A target work function among films that contain gallium

Which of 12 films that contain gallium has a work function of 5.013 eV, within 0.040 eV? To answer this, candidates are calculated one after another with LDA in CP2K.

The table below lists the mean nearest-neighbour distance of every candidate, taken from earlier calculations.

| candidate | crystal structure | film | mean nearest-neighbour distance (Å) |
|---|---|---|---|
| AlGa2As3(001) | – | 8 Å, Ga at the surface | 2.5850 |
| GaAlP2(001) | Pmmn | 7.2 Å | 2.4191 |
| Zr5Ga9Cd6(100) | – | 10 Å, Cd at the surface | 2.7753 |
| Zr5Al6Ga9(100) | – | 10 Å, Al at the surface | 2.6928 |
| Zr5Ga9Si6(100) | – | 10 Å, Si at the surface | 2.6553 |
| Al2GaAs3(001) | Immm | 5.6 Å | 2.5729 |
| LaGa3Cu(100) | I4mm | 6.4 Å | 2.5718 |
| GaCdNiSn(10-10) | – | 7 Å, Ga at the surface | 2.4792 |
| Zn3Ga2(10-10) | – | 12 Å, Ga at the surface | 2.5967 |
| GaInP2(11-20) | R3m | 6.0 Å | 2.3041 |
| Al2GaNi2(11-20) | P3m1 | 4.0 Å | 2.3780 |
| La3Ga4Hg2(11-20) | – | 8 Å, Ga at the surface | 2.9698 |

The choice was guided by earlier results for films that contain gallium, among which those with a larger mean nearest-neighbour distance mostly have a smaller work function.

Starting with Zn3Ga2(10-10), the calculated work function is 4.149 eV. The result is below the target, so we choose a crystal with a smaller mean nearest-neighbour distance, namely GaInP2(11-20) (2.3041 Å). It gives 5.036 eV. This crystal meets the target within the tolerance, which ended the search after two runs.